### WO3 (P4/ncc): setting the volume per atom by strain along [110] under uniaxial stress

The question is which strain along [110] under uniaxial stress brings the volume per atom of WO3 (P4/ncc) to 13.516 Å³, within 0.050 Å³. Calculations with PET-OMAD-S in UPET 0.3.1 answer it. Runs are possible only at -3, -1.5, 0, +1.5 and +3 %.

First setting: 0 %. Result: 13.666 Å³. So far the result is too high. Since stretching a crystal usually gives it more volume, the next setting is -3 %. It gave 13.176 Å³. Fitting a straight line to the last two points puts the target at about -0.9 %. The run at -1.5 %, the nearest option, gives 13.406 Å³. No available setting hits 13.516 Å³ within the tolerance. The target lies between the results for -1.5 % and 0 %. The closest is -1.5 %, with 13.406 Å³. Interpolating linearly between -1.5 % and 0 % gives about -0.9 %.